This search asks which biaxial strain in its plane gives Ti3SnSe8 (single layer) a mean nearest-neighbour distance of 2.5640 Å, to within 0.0010 Å. Each step is a PBEsol calculation in VASP 6.6.1. We can compute the crystal only at -2, -1, 0, +1 and +2 %.

Starting at -1 %, we get 2.5577 Å.

So far the result is too low, and physics points the way: stretching a crystal usually moves its atoms apart. The search therefore tries 0 % and obtains 2.5639 Å.

That meets the target of 2.5640 Å within the tolerance, so no further runs are needed.